### Control of the density of Pb5SeS4 (C2/m) by biaxial strain in the (001) plane

We determine, with PBE in GPAW, the biaxial strain in the (001) plane at which Pb5SeS4 (C2/m) attains a density of 7.64 g/cm³ to within 0.02 g/cm³. Calculations are available only at -1.5, 0, +1.5 and +3 %.

Starting at +3 % gives 7.21 g/cm³. The current value is too low, and stretching a crystal usually lowers its density. The search therefore moves to 0 %, with 7.49 g/cm³. A linear estimate from the last two runs points to about −1.6 %. We run the nearest setting, −1.5 %, and obtain 7.64 g/cm³. This meets the target of 7.64 g/cm³ within tolerance, ending the search after three runs.

The following table collects all runs above, in order of execution.

```json
[
  {"strain (%)": 3, "density (g/cm³)": 7.21},
  {"strain (%)": 0, "density (g/cm³)": 7.49},
  {"strain (%)": -1.5, "density (g/cm³)": 7.64}
]
```